## Share of Fe replaced by Ru as a means to set the density of FeCoNi2 (R3m)

PBEsol calculations with VASP locate the share of Fe replaced by Ru giving FeCoNi2 (R3m) a density of 9.581 g/cm³ (tolerance 0.050 g/cm³). Calculations are available only at 0, 33.3, 66.7 and 100 %.

A first calculation at 66.7 % yields 9.886 g/cm³. Too high, but the trend is not yet known. A second run at 100 % yields 10.205 g/cm³. From a straight line through the last two points, the target lies near 35 %. The run at 33.3 %, closest to it, yields 9.589 g/cm³. With this result within tolerance, the search for 9.581 g/cm³ ends.

Below, each run is listed in the order in which it was made.

\begin{tabular}{lr}
\hline
share replaced (\%) & density (g/cm³) \\
\hline
66.7 & 9.886 \\
100 & 10.205 \\
33.3 & 9.589 \\
\hline
\end{tabular}